## Among crystals that contain oxygen: a crystal with a target shear modulus

Here, 14 crystals that contain oxygen are candidates. One of them should have a shear modulus of 92.1 GPa, within 3.0 GPa. The candidates are calculated one by one with MACE-MPA-0, using MACE. Values of formation energy from earlier calculations are available for all candidates. They are shown here.

| candidate | formation energy (eV/atom) |
|---|---|
| Ba2TaAlO6 (Fm-3m) | −3.1353 |
| Sc2Sn2O7 (Fd-3m) | −2.5550 |
| Y2SiSnO7 (Cm) | −2.9680 |
| Ti4SN4O (Cm) | −1.5803 |
| Sr2SiGeO6 (Fm-3m) | −2.6117 |
| ZrGeO4 (I-4m2) | −2.5441 |
| ScAlO3 (R-3) | −3.3723 |
| NaRu2BiO6 (R3) | −1.2419 |
| CuBiO3 (R-3c) | −0.9165 |
| RbLiTaNbO6 (R3m) | −2.6415 |
| Ba3Zr2SnO9 (P4/mmm) | −3.0311 |
| KZn4PO3 (P-6m2) | −1.0316 |
| ZrNbGe2O6 (Amm2) | −2.2364 |
| Sr3Ru2SnO9 (P4/mmm) | −2.0252 |

The choice is guided by earlier results for crystals that contain oxygen. In these, a higher formation energy mostly went with a lower shear modulus.

For CuBiO3, taken first, a shear modulus of 33.6 GPa is found. This is too low. So a crystal with a lower formation energy is taken next: ZrGeO4, with −2.5441 eV/atom. It gives 53.0 GPa. Too low a value is found. Next comes ScAlO3, whose formation energy is lower, at −3.3723 eV/atom. The result is 96.6 GPa. The last two results are joined by a straight line. It meets the target near a formation energy of −3.2868 eV/atom. So Ba2TaAlO6 is taken, at −3.1353 eV/atom, and gives 93.4 GPa. This crystal meets the requirement. The search is finished after four runs.